What share of Ga replaced by B brings the density of GaAlN2 (P3m1) to 4.02 g/cm³? We accept anything within 0.07 g/cm³ and find it with PBEsol calculations in Quantum ESPRESSO. The list of possible settings is short: 0, 33.3, 66.7 and 100 %. Nothing outside that list can be run.

We begin at 33.3 %, which gives 4.42 g/cm³. That is too high, and from one run we can't tell which way to go. So we try 100 % as well, which gives 3.33 g/cm³. A straight line through the two most recent points crosses the target at about 58 %. Running at the nearest setting, 66.7 %, gives 3.97 g/cm³. This is close enough to 4.02 g/cm³, and we can stop after three runs.